A mean nearest-neighbour distance of 2.380 Å, to within 0.020 Å, is the aim of a search among 14 crystals that contain mercury. Candidates are calculated one at a time with HSE06 in VASP.

Values of the mean atomic mass are known for all candidates and are summarised below.

| candidate | structure | mean atomic mass (u) |
|---|---|---|
| HgTe | wurtzite | 164.09 |
| TiCu2HgS4 | I-42m | 62.97 |
| Mn5HgSe2S4 | P3m1 | 63.46 |
| CdHgS2 | P4/mmm | 94.28 |
| HgCdTe2 | P4/mmm | 142.05 |
| HgPb5Se2S4 | P-6m2 | 126.90 |
| MgHg2PbTe4 | R3m | 142.89 |
| Ag2HgSiTeSe3 | Cm | 101.12 |
| Ag2HgSiTe3Se | Cm | 113.27 |
| GaHgSbSe | R3m | 117.76 |
| Mg2HgAs2 | P3m1 | 79.81 |
| Cu2HgSnTe4 | Aem2 | 119.60 |
| MgHgS2 | P3m1 | 72.25 |
| CdHg5Se6 | P31m | 132.43 |

The choice is guided by earlier results for crystals that contain mercury, in which those with a higher mean atomic mass mostly have a larger mean nearest-neighbour distance. A mean nearest-neighbour distance of 2.485 Å is obtained for the first candidate, MgHgS2. As the value is too high, TiCu2HgS4 is calculated next, its mean atomic mass being lower at 62.97 u. The result is 2.324 Å. With a straight line through the last two results, the target is placed at a mean atomic mass of about 66.20 u. Of the candidates left, Mn5HgSe2S4 is nearest, at 63.46 u, and the result is 2.481 Å. The search ends without a match. The mean atomic mass of the wanted crystal is placed between 62.97 u and 63.46 u by the results so far and by the rule that guided the search. None of the candidates not yet tried lies in that range. Closest was TiCu2HgS4, at 2.324 Å.